## Screening crystals that contain gallium for a target lattice thermal conductivity at 300 K

Task: find which of 10 crystals that contain gallium has a lattice thermal conductivity at 300 K of 46 W/(m K), within 2 W/(m K). Lattice thermal conductivity at 300 K is calculated one candidate at a time with r2SCAN in the unnamed plane-wave code. The candidates and their transverse speeds of sound, from earlier calculations:

<table>
<tr><th>candidate</th><th>structure</th><th>transverse speed of sound (km/s)</th></tr>
<tr><td>GaAlAs2</td><td>P-4m2</td><td>3.208</td></tr>
<tr><td>Ga3As2P</td><td>I-4m2</td><td>3.212</td></tr>
<tr><td>Ga3SbAs2</td><td>I-4m2</td><td>2.794</td></tr>
<tr><td>GaIn2SbAs2</td><td>P3m1</td><td>2.295</td></tr>
<tr><td>GaN</td><td>wurtzite</td><td>4.324</td></tr>
<tr><td>AlGaIn4N6</td><td>P3m1</td><td>3.237</td></tr>
<tr><td>Ga2O3</td><td>R-3c</td><td>4.008</td></tr>
<tr><td>Ga2SbP</td><td>P-4m2</td><td>2.951</td></tr>
<tr><td>GaAs</td><td>wurtzite</td><td>2.988</td></tr>
<tr><td>Al2GaSbAs2</td><td>P3m1</td><td>3.016</td></tr>
</table>

In earlier results for crystals that contain gallium, the transverse speed of sound and the lattice thermal conductivity at 300 K mostly rise together. A candidate with a higher transverse speed of sound is therefore expected to have a higher lattice thermal conductivity at 300 K. Candidate one, AlGaIn4N6, yields 53 W/(m K). The value is too high. GaAlAs2, whose transverse speed of sound is lower at 3.208 km/s, gives 45 W/(m K). The target is met within the tolerance, and this crystal ends the search.